Finding the strain along [11-20] under uniaxial stress at which AlInAsP (P3m1) reaches a target minimum direct gap

Here the strain along [11-20] under uniaxial stress is varied until the minimum direct gap of AlInAsP (P3m1) comes to 1.037 eV, allowing 0.010 eV either way. Each run is a G0W0@PBE calculation in ABINIT 10.8.3. All structures used here come from an earlier relaxation with PBE. Of all the settings one might want, only 0, +1.5, +3 and +4.5 % can actually be computed.

The first calculation is at +4.5 % and yields 0.872 eV.

At an end of the range, the first value was too low. There is nothing further out to try, so the search steps inward to +3 %, where the value is 0.955 eV.

A straight line through the last two runs reaches the target at about +1.5 %. The nearest available setting is +1.5 %, which gives 1.034 eV.

That counts as a match for the target, and the search is finished after three runs.

For reference, the table below lists every run from above in the order they were run.

```
strain (%)  minimum direct gap (eV)
4.5                           0.872
3                             0.955
1.5                           1.034
```